The task: find one of 11 crystals of four elements whose density is 8.66 g/cm³, within 0.30 g/cm³. We calculate candidates one by one with PET-OMat-S in UPET.

The mean atomic mass of every candidate is already known. The table lists it.

```
candidate	mean atomic mass (u)
Zn3CdHgTe5 (Cm)	114.71
Na2Li2SeS3 (P3m1)	29.38
NiCu2Ag3Sn2 (Amm2)	93.35
La2YScO6 (P4/mmm)	50.77
CaZrSi2Sn2 (Imm2)	70.82
ZrHf2Ta3N6 (P-62m)	89.59
Hf2Ti2NbC5 (Imm2)	60.57
CuAgSnBi (P3m1)	124.78
Ta3Nb3C5N (C2)	74.64
HfVCN (P4/mmm)	63.86
Pd3Pt3Si2Ge (Pm)	114.81
```

The choice follows a trend from earlier results for crystals of four elements: a higher mean atomic mass mostly comes with a higher density.

The search begins with HfVCN, at a density of 9.84 g/cm³. We need a lower value, so we move to a lower mean atomic mass. La2YScO6 has 50.77 u and gives 5.69 g/cm³. We draw a straight line through the last two points. It predicts the target near a mean atomic mass of 60.14 u. The closest remaining candidate is Hf2Ti2NbC5 (60.57 u). Its result is 8.82 g/cm³. So this crystal is the one we want. The search ends.